At which isotropic strain does the width of the top valence band of TiO2 (anatase) come to 0.75 eV, within 0.01 eV? We answer this with calculations using LDA in the unnamed plane-wave code. The setup permits runs at 0, +0.6, +1.8, +2.4 and +3 %. No intermediate or further settings enter the calculation.

The first run, at 0 %, gives 0.86 eV. An extreme setting opens the search, and its result exceeds the target. The remaining candidates therefore all lie on one side. The protocol now runs +1.8 % and records 0.79 eV. A straight line through the last two runs reaches the target at about +2.83 %. The nearest available setting is +3 %, and it gives 0.75 eV. With this result inside the tolerance around the target of 0.75 eV, the search concludes after three runs.